To find the pressure at which the minimum optical phonon frequency of CdPbSeS (R3m) comes to 75 cm⁻¹ within 1 cm⁻¹, we ran PBEsol calculations in VASP. Calculations could be set up at 0, 1, 2 and 4 GPa and at no other settings.

Starting at 0 GPa, we obtained 65 cm⁻¹.

After the first run at the end of the range gave too low a value, the only settings left were on one side of it. We ran 2 GPa next. The result was 71 cm⁻¹.

The last two runs, joined by a straight line, pointed to about 3.3 GPa. The next run was at 4 GPa, the nearest available setting, and gave 75 cm⁻¹.

With that, the target was met and the search was closed.